Tuning the mean nearest-neighbour distance of NbVCN (P3m1) by biaxial strain in the (0001) plane

The aim is to find the biaxial strain in the (0001) plane at which the mean nearest-neighbour distance of NbVCN (P3m1) reaches 2.134 Å, within 0.003 Å. This is determined by calculations with r2SCAN in VASP 6.6.1. No settings other than -3, -1.5, 0, +1.5 and +3 % are accessible to calculation.

A first calculation at 0 % gives a value of 2.117 Å. At this stage the result was too low. It is known that stretching a crystal usually moves its atoms apart. Accordingly, the search moved to +3 %, where the calculated value was 2.149 Å. The straight line through the two most recent points crosses the target at about +1.6 %. A run at +1.5 %, the nearest available setting, gives 2.133 Å. This satisfies the tolerance. In total the search comprised three runs.

The following table gives all runs in order of execution.

```
strain (%)  mean nearest-neighbour distance (Å)
0                                         2.117
3                                         2.149
1.5                                       2.133
```